Reaching a target density in ZrHfC2 (R-3m) by varying the biaxial strain in the (0001) plane

We want the biaxial strain in the (0001) plane at which ZrHfC2 (R-3m) has a density of 9.42 g/cm³. A deviation of up to 0.03 g/cm³ is acceptable. The calculations use PET-MAD-S 1.6 in UPET 0.3.1. Only the settings -2, -1, 0, +1 and +2 % are open to us.

The first run, at 0 %, gives 9.50 g/cm³.

At this point the value is too high. A known fact helps here: stretching a crystal usually lowers its density. It points the search toward +2 %. The value for +2 % is 9.23 g/cm³.

Draw a straight line through the last two results. It meets the target near +0.6 %. We run the nearest setting, +1 %, and get 9.36 g/cm³.

The target of 9.42 g/cm³ is bracketed by 0 % and +1 %. There is no setting between these two. Neither result is within the tolerance. We report +1 % as closest, with 9.36 g/cm³. A straight line between the two results hits the target at roughly +0.6 %.